# Tuning the maximum zone-centre phonon frequency without LO shift of LiAlO2 (R-3m) through the biaxial strain in the (0001) plane

The question is at which biaxial strain in the (0001) plane the maximum zone-centre phonon frequency without LO shift of LiAlO2 (R-3m) reaches 663.80 cm⁻¹, within 2.00 cm⁻¹. It is answered by SevenNet-0 calculations in SevenNet. The runs are restricted to -1, 0, +1 and +2 %.

At +2 %, a value of 641.89 cm⁻¹ is found in the first run. Too low a value was returned by the first run, made at an extreme setting. This left settings on a single side, of which +1 % was taken next. It gave 652.64 cm⁻¹. The linear estimate from the last two runs is about 0.0 %. At 0 %, the closest setting available, 664.89 cm⁻¹ is obtained. The result lies close enough to the target, and no further runs are needed. In total, three runs were made.